The task in this entry is to find, among 13 crystals of space group P3m1, one whose shear modulus is 94.85 GPa within 6.00 GPa. Each candidate is calculated separately with PET-OMAD-S in UPET. I list the volume per atom of each candidate as found in earlier calculations.

| candidate | volume per atom (Å³) |
|---|---|
| Mg3Zn3TeS5 | 22.3 |
| Hf2NbC2N | 11.6 |
| Al5GaPN5 | 11.8 |
| ZnBeCd4Te4Se2 | 29.2 |
| YScInN3 | 12.6 |
| Al2Ga3InP6 | 21.1 |
| GeSn2Pb | 33.1 |
| Zn3HgSe4 | 23.9 |
| Nb2Si4Ge3C3 | 16.4 |
| Ta4NbWC6 | 10.8 |
| GaInP2 | 22.8 |
| Ta2WMo2C5 | 10.6 |
| TaWMoN3 | 10.2 |

I choose candidates with the help of earlier results for crystals of space group P3m1: in these, the volume per atom and the shear modulus mostly move in opposite directions, so a larger volume per atom points to a lower shear modulus.

1. I start with GaInP2 and obtain 34.54 GPa.
2. The value falls short of the target. Next comes Nb2Si4Ge3C3, with a smaller volume per atom of 16.4 Å³, and it gives 37.78 GPa.
3. That is too low, so I turn to a crystal with a smaller volume per atom: Ta2WMo2C5, whose volume per atom is 10.6 Å³. It gives 186.03 GPa.
4. A linear estimate from the last two results places the target near a volume per atom of 14.2 Å³. The closest remaining candidate is YScInN3 (12.6 Å³). It gives 98.06 GPa.

So this is the crystal the search was meant to find.